The aim was to identify, among 15 crystals of space group Cm, a crystal whose density is 4.752 g/cm³ to within 0.200 g/cm³, with each candidate calculated in turn by MACE-MPA-0 in MACE. The following table lists the mean atomic mass, already known, for each of the candidates.

| candidate | mean atomic mass (u) |
|---|---|
| Sr2Sn2As3Cl3 | 74.4 |
| Ta3NbN4O4 | 63.0 |
| ZrHf2Pb3O9 | 80.9 |
| Ta3Nb2P5 | 88.4 |
| Zn4SeS3 | 54.6 |
| Ta3V3AsP5 | 77.1 |
| Al5InAs2P4 | 43.6 |
| La4TeS3O4 | 70.3 |
| La5YO9 | 61.8 |
| TaNb3Sb2As2 | 106.6 |
| AlGaO3 | 28.9 |
| Li4SiGeO6 | 18.7 |
| ZrHfTi2O8 | 41.1 |
| Zr3NbMo2N6 | 53.5 |
| Zn4Ge3SnO12 | 39.5 |

Earlier results for crystals of space group Cm show that those with a higher mean atomic mass mostly have a higher density. This guides the choice among the candidates. The search starts with Zr3NbMo2N6, which yields a density of 7.684 g/cm³. With the result above the target, we turned to Li4SiGeO6, whose mean atomic mass of 18.7 u is lower, and found 2.907 g/cm³. A linear estimate from the last two results places the target near a mean atomic mass of 32.1 u. The closest remaining candidate is AlGaO3, with 28.9 u. It gives 4.674 g/cm³. This matches the target of 4.752 g/cm³ within the tolerance, so this crystal is the one in question.